### Which of the crystals of space group P3m1 has the wanted minimum direct gap?

The goal is a minimum direct gap of 1.57 eV, within 0.06 eV. There are 13 crystals of space group P3m1 to choose from, and each is calculated with PBEsol+D3(BJ) in SIESTA 5.4.2 only when needed. Known from earlier calculations, the formation energy of each candidate is given in the following table.

```
candidate,formation energy (eV/atom)
Mg2SeS,-1.3499
Zn3Pb3Te5S,-0.1218
MgZnSe2,-0.8355
Zn2SeS,-0.6717
AlIn2P3,-0.2356
Zn3TeS2,-0.5481
AlIn2As3,-0.2148
ZnCdAsI,-0.2318
MgSiN2,-1.1613
MgZnO2,-2.1557
Mg2ZnCdO4,-2.0011
AlIn2Sb3,-0.0029
AlIn5P6,-0.1825
```

To pick the next candidate, we use a trend seen in earlier results for crystals of space group P3m1: a higher formation energy mostly comes with a smaller minimum direct gap. The search begins with Mg2SeS, whose minimum direct gap is 2.70 eV. With the value above the target, ZnCdAsI is chosen for its higher formation energy of -0.2318 eV/atom. It yields 0.41 eV. Drawing a straight line through the last two results gives a formation energy of about -0.7982 eV/atom. The closest remaining candidate is MgZnSe2, at -0.8355 eV/atom, which gives 1.82 eV. A straight line through the last two results puts the target at a formation energy of about -0.7285 eV/atom. Among the candidates left, Zn2SeS comes nearest (-0.6717 eV/atom), and it gives 1.60 eV. The search among the candidates therefore ends with this crystal, whose result lies within the tolerance.